Biaxial strain in the (110) plane needed to reach a target maximum zone-centre phonon frequency without LO shift in Rb2CaH4 (I4/mmm)

Using PET-MAD-S 1.6 in UPET, we determine at which biaxial strain in the (110) plane the maximum zone-centre phonon frequency without LO shift of Rb2CaH4 (I4/mmm) comes to 1202.4 cm⁻¹, within 2.0 cm⁻¹. The data set covers the settings -3, -2, -1 and 0 % and no others.

The first run, at -1 %, gives 1186.8 cm⁻¹. This is too low, and with only one run it is not yet clear which way to go. A second run is therefore made at -3 %, giving 1215.7 cm⁻¹. A linear estimate from the last two results puts the target near -2.1 %. We run the closest available setting, -2 %, and obtain 1201.8 cm⁻¹. That result is close enough to the target of 1202.4 cm⁻¹, and no further runs are needed.